Among 9 crystals of space group P2_1/c that contain oxygen, one is sought whose maximum zone-centre phonon frequency without LO shift equals 576.94 cm⁻¹ within 10.00 cm⁻¹. Each candidate is calculated in turn with MACE-MPA-0 in MACE.

The table below lists the mean nearest-neighbour distance of each candidate, taken from earlier calculations.

```
candidate  mean nearest-neighbour distance (Å)
TiNbO4                                  2.0131
TaAsO                                   2.2200
IrWO4                                   2.0052
TaPO                                    2.1805
MgSc2ZrO6                               2.0633
ScAl2InO6                               1.8533
TaSbO                                   2.2898
CaLa2HfO6                               2.1731
CaMgO4                                  1.7413
```

In earlier results for crystals of space group P2_1/c that contain oxygen, those with a larger mean nearest-neighbour distance mostly had a lower maximum zone-centre phonon frequency without LO shift. The search relies on this trend when choosing candidates.

1. The calculation for TaSbO, the first candidate, gives 516.48 cm⁻¹.
2. This is too low, so the next candidate should have a smaller mean nearest-neighbour distance: TaAsO, with 2.2200 Å. It gives 439.64 cm⁻¹.
3. Contrary to the rule of thumb, TaAsO gives a value further from the target. This shows that the mean nearest-neighbour distance does not decide the outcome alone, and the search goes on. Because the last result is too low, the search moves to a crystal with a smaller mean nearest-neighbour distance, namely TiNbO4 (2.0131 Å). The result is 575.23 cm⁻¹.

This is close enough to the target of 576.94 cm⁻¹, and the search among the crystals ends here.